### Screening crystals of space group Imm2 for a prescribed band gap

The question to be answered is which of 10 crystals of space group Imm2 has a band gap of 1.12 eV, within 0.10 eV. The band gap is calculated for one candidate at a time with PBEsol in the unnamed plane-wave code.

The following table gives the known mean atomic mass of every candidate.

```
candidate	mean atomic mass (u)
SnO2	50.2
BaS	84.7
OsBi	199.6
Au	197.0
Os2Ge	151.0
AuAs	135.9
TiSe	63.4
PbTe	167.4
KCaInWO6	47.4
AlAs	51.0
```

Earlier results for crystals of space group Imm2 show that those with a higher mean atomic mass mostly have a smaller band gap. This is used to guide the choice of the next candidate.

1. KCaInWO6 is calculated first. The result is 2.93 eV.
2. Since the result exceeds the target, the next candidate should have a higher mean atomic mass. AuAs is chosen (135.9 u), and 0.00 eV is obtained.
3. A straight-line estimate gives a mean atomic mass of approximately 102.1 u for the target. Of the candidates left, BaS lies nearest, at 84.7 u, and a value of 2.65 eV is found.

On the basis of the results obtained and the rule used to guide the search, the required crystal is expected to have a mean atomic mass between 84.7 u and 135.9 u. None of the candidates not yet calculated falls within this interval. The closest value found is that of AuAs, 0.00 eV, and the search is therefore ended after three runs.